**Selection of a crystal by ionisation energy from films with (010) faces that contain oxygen**

An ionisation energy of 5.9 eV, to within 0.1 eV, is the aim of a search among 11 films with (010) faces that contain oxygen. Candidates are calculated one at a time with LDA in GPAW. The candidates are listed below together with their band gap, taken from earlier calculations.

```
candidate	crystal structure	film	band gap (eV)
Ta2O5(010)	Cmmm	6.4 Å	1.9
HfTiO4(010)	Pc	4.9 Å	3.4
ZrHfO4(010)	Pmmn	5.3 Å	2.5
SiSe2O6(010)	P2_1/c	6.5 Å	2.5
MgZnO2(010)	Cm	8.1 Å	2.1
YTaO4(010)	P2/c	16.1 Å	4.1
Hf3TiO8(010)	Immm	10.0 Å	2.2
SiO2(010)	Cc	4.3 Å	5.5
SiGeN2O(010)	Cc	11.2 Å	2.4
HfO2(010)	P2_1/c	5.1 Å	1.9
ScInCu2O4(010)	C2/m	6.4 Å	1.0
```

It is known from earlier results for films with (010) faces that contain oxygen that the ionisation energy is mostly higher when the band gap is larger. The search is directed accordingly.

1. The search starts with SiSe2O6(010), giving 7.3 eV.
2. The value lies above the target. The next candidate, ScInCu2O4(010), has a smaller band gap (1.0 eV) and yields 4.9 eV.
3. The value lies below the target. The next candidate, Ta2O5(010), has a larger band gap (1.9 eV) and yields 5.9 eV.

This crystal matches the target of 5.9 eV, and the search is stopped.